The aim was to find the strain along [010] under uniaxial stress at which the uniaxial stress of Ti2Pt2SiGe (Pmn2_1) reached -0.9 GPa, within 0.2 GPa. This was done with r2SCAN calculations in VASP. Runs could be performed only at -1, -0.5, +0.5 and +1 %.

A first run was made at +1 % and gave 1.9 GPa. At this stage the result was too high. It is known that more stretching needs more tensile stress, so the search moved to -0.5 %. There the value was -1.0 GPa. The result lay within the tolerance of the target, so the search for -0.9 GPa was complete after two runs.